To find which of 13 single layers came to an electron affinity of 4.630 eV, within 0.100 eV, candidates were calculated singly in PySCF with LDA. The crystal structures had been relaxed with rVV10 before these calculations. Below, each candidate is listed with its band gap, taken from earlier calculations.

| candidate | band gap (eV) |
|---|---|
| WSe2 | 1.536 |
| BAs | 0.779 |
| GeSnBi4S8 | 0.626 |
| WTe2 | 0.996 |
| BN | 4.500 |
| MgCl2 | 5.713 |
| Al2Ge2Se5 | 0.158 |
| SnSb2Te4 | 0.562 |
| GeS | 1.647 |
| Ge2SeS | 1.325 |
| SnBiSbTe4 | 0.693 |
| AlN | 3.002 |
| SnS | 1.467 |

In earlier results for single layers, those with a larger band gap tended to have a smaller electron affinity. Candidates were chosen with this in mind.

The search began with GeSnBi4S8, which gave 5.772 eV. Too high. The search moved to a larger band gap and chose AlN, at 3.002 eV, which gave 2.610 eV. A straight line through the last two results put the target at a band gap of about 1.484 eV. Of the remaining candidates, SnS came nearest, at 1.467 eV, and it gave 3.507 eV. Since the value fell short of the target, the next candidate was SnBiSbTe4, with a smaller band gap of 0.693 eV. Its result was 4.642 eV. With this result the crystal sought was found, and no further candidates were calculated.